## Maximum zone-centre phonon frequency without LO shift across crystals of four elements: finding a match to the target

The search covers 16 crystals of four elements, looking for a maximum zone-centre phonon frequency without LO shift of 537 cm⁻¹ within 30 cm⁻¹, and each candidate is calculated individually with PET-OMat-S in UPET 0.3.1.

Earlier calculations already give the volume per atom for every candidate, as listed here:

```
candidate    structure  volume per atom (Å³)
Al6CoNi4Pt      P4/mmm                  12.4
AgAuSn6Bi2          P2                  27.4
Ir3Mo3SiGe2        P-6                  15.0
VInAsN             R3m                  18.1
ZnCd5Se4S2        P3m1                  27.6
Li2CdCo6Si3       Cmmm                  11.7
Li2SbH2Cl           Pm                  19.1
Al6CoPtIr4      P4/mmm                  13.6
Ga3BiSbP          P3m1                  28.1
MgHg4SeS4          R3m                  26.9
TiFePdSi2        I-4m2                  14.2
CrCuGe2O6           R3                  10.3
AlCuW2O8          C2/c                  10.9
YMn2GeC           Cmcm                  14.3
TiNi2PtSi8        Cmmm                  14.8
MnCd4Te4Se         R3m                  34.1
```

Among crystals of four elements, earlier results indicate that a larger volume per atom usually goes with a lower maximum zone-centre phonon frequency without LO shift. That trend is used to guide the search.

For the first candidate, AlCuW2O8, the calculated maximum zone-centre phonon frequency without LO shift is 851 cm⁻¹.

The result is too high, so a crystal whose volume per atom is larger comes next. That is VInAsN (18.1 Å³), which gives 550 cm⁻¹.

This is the one we were after, which ends the search after two runs.